# Search over share of N replaced by C for a target lattice parameter c in YScAl4N6 (Cm)

This section determines the share of N replaced by C that gives YScAl4N6 (Cm) a lattice parameter c of 5.132 Å, within 0.001 Å, from SevenNet-0 calculations in SevenNet. The available settings are limited to 0, 5.56, 8.33 and 16.67 %.

The search begins at 8.33 %, which gives 5.124 Å. The value falls short of the target. To find the direction, we run a second calculation at 16.67 %, which gives 5.111 Å. From a straight line through the two most recent runs, the target lies at roughly 3.2 %. At 5.56 %, the closest available setting, we find 5.126 Å. The last two runs define a straight line that meets the target at about 1.1 %. We therefore calculate at 0 %, the nearest option, which gives 5.132 Å. This value is within the tolerance, which ends the search.